Which of 8 crystals of 5 elements has an effective electron mass of 0.157 mₑ, within 0.030 mₑ? To find out, the effective electron mass is calculated for one candidate at a time with TASK in GPAW 26.7.0. It should be kept in mind that the geometries come from a prior relaxation with HSE06. The minimum direct gap of every candidate is already known from earlier calculations, as the following table shows.

```
candidate     structure  minimum direct gap (eV)
Cu2GePbSe2S2         C2                      1.6
ZnCuAgSiS4          I-4                      2.3
CdCu2GeSe2S2         C2                      0.9
MgCuAgSiS4          I-4                      2.9
CaCu2GeSe2S2         C2                      1.9
CdCuAgSiTe4         I-4                      1.1
CuAgHgSiS4          I-4                      1.1
MgCu2GeSe2S2         C2                      1.4
```

Since earlier results for crystals of 5 elements show that a larger minimum direct gap mostly goes with a larger effective electron mass, the minimum direct gap of each candidate serves as a guide in choosing which one to try.

The search begins with CaCu2GeSe2S2, which yields 0.820 mₑ. Because the last value is too high, the next candidate should have a smaller minimum direct gap. CdCu2GeSe2S2, at 0.9 eV, is chosen and yields 0.155 mₑ. This crystal is therefore the one the search was looking for.